# Screening of crystals of the Cu3Au type for a target Fermi velocity

Which of 10 crystals of the Cu3Au type has a Fermi velocity of 6.384 ×10⁵ m/s, within 0.200 ×10⁵ m/s, is examined here with HSE06 in the unnamed code, the Fermi velocity being calculated for one candidate at a time. Each candidate's mean atomic mass, already known, is given in the table below.

\begin{tabular}{lr}
\hline
candidate & mean atomic mass (u) \\
\hline
TiIr3 & 156.1 \\
VRu3 & 88.5 \\
Al3Pt & 69.0 \\
Ti3Sn & 65.6 \\
Ni3Si & 51.0 \\
TiNi3 & 56.0 \\
Ni3Ge & 62.2 \\
PtRu3 & 124.6 \\
TiAl3 & 32.2 \\
NbRh3 & 100.4 \\
\hline
\end{tabular}

Earlier results indicate that, within crystals of the Cu3Au type, the Fermi velocity mostly rises with the mean atomic mass: those with a higher mean atomic mass have a higher Fermi velocity. The search was directed on this basis.

For Al3Pt, the first crystal calculated, the Fermi velocity comes out as 8.028 ×10⁵ m/s. This result is too high, so a crystal with a lower mean atomic mass is taken next: Ni3Si, with a mean atomic mass of 51.0 u. It gives 1.933 ×10⁵ m/s. Linear estimation based on the previous two results points to a mean atomic mass of about 64.1 u. Accordingly, Ti3Sn, with 65.6 u, is calculated next, giving 2.595 ×10⁵ m/s. No further crystal was identified. From the results obtained so far and the rule used to guide the search, the desired crystal is expected to have a mean atomic mass between 65.6 u and 69.0 u, yet none of the remaining candidates falls in this interval. The closest value was found for Al3Pt, at 8.028 ×10⁵ m/s.